Among 11 point defects in crystals that contain sulfur, we look for one whose change in volume per atom is 3.135 %, to within 0.200 %. Each candidate is calculated in turn with PBEsol, using VASP. Previous calculations provide the distance to the site's neighbours for all candidates. They are shown in the table that follows.

\begin{tabular}{lrrr}
\hline
candidate & crystal structure & defect & mean distance to neighbours (Å) \\
\hline
ZrSiS & Cmme & P-doped, +1.6\% biaxial strain in the (110) plane, cell of 24 atoms & 2.686 \\
CrCuS2 & R3m & Sn-doped, cell of 28 atoms & 2.654 \\
NbSnS2 & P6\_3/mmc & 6.25\% O & 2.082 \\
Zn2Cd2SeS3 & P3m1 & Al-doped, cell of 32 atoms & 2.385 \\
ZnIn2S4 & I4\_1/amd & Li-doped, cell of 28 atoms & 2.415 \\
ZnHgSeS & P3m1 & I-doped, cell of 36 atoms & 2.830 \\
Mg4TeSeS2 & P3m1 & 12.5\% As, −2\% biaxial strain in the (0001) plane & 2.524 \\
Mg4Te2SeS & Amm2 & I-doped, cell of 32 atoms & 3.008 \\
NiSbS & P2\_13 & As-doped, cell of 24 atoms & 2.421 \\
ScS & rock salt & Br-doped, cell of 32 atoms & 2.788 \\
ZnCo2S4 & spinel & Ti-doped, cell of 28 atoms & 2.407 \\
\hline
\end{tabular}

The choice is guided by what earlier results show for point defects in crystals that contain sulfur: a larger distance to the site's neighbours usually comes with a larger change in volume per atom. Starting with Ti-doped ZnCo2S4, we find a change in volume per atom of 1.709 %. The result lies below the target. We therefore turn to a crystal with a larger distance to the site's neighbours, namely Sn-doped CrCuS2 (2.654 Å), and obtain 2.998 %. Sn-doped CrCuS2 meets the target with 2.998 %, after two runs.